Goal: find the share of N replaced by P at which AlBN2 (P-4m2) has a lattice parameter a of 3.1182 Å (±0.0300 Å). All runs used r2SCAN+D3(BJ) in VASP 6.6.1. Runs are only available at 0, 25, 50, 75 and 100 %.

A first run at 25 % gives 2.9881 Å. That falls short, and the direction isn't clear from one run. At 0 % I get 2.7929 Å. A linear estimate from the last two runs points to about 42 %, so I ran the nearest setting, 50 %: 3.1076 Å. That meets the target of 3.1182 Å within the tolerance, so no further runs are needed.